## Setting the maximum gap near the Fermi level of ZnSiO3 (Imm2) by share of O replaced by N

Objective: find the share of O replaced by N at which the maximum gap near the Fermi level of ZnSiO3 (Imm2) reaches 2.608 eV, within 0.040 eV. Method: LDA calculations in VASP. The geometries used here come from an earlier relaxation with r2SCAN. Only the settings 0, 5.56, 8.33 and 16.67 % can be run.

Run 1 at 8.33 %: 1.837 eV. The value is too low, and the direction of change is not yet known. A second run at 16.67 % gives 1.806 eV. Wrong direction. Next: 5.56 %, on the opposite side. Result: 1.867 eV. Continuing in the same direction, the run at 0 % gives 2.597 eV. The target of 2.608 eV is met within tolerance, and the search stops here.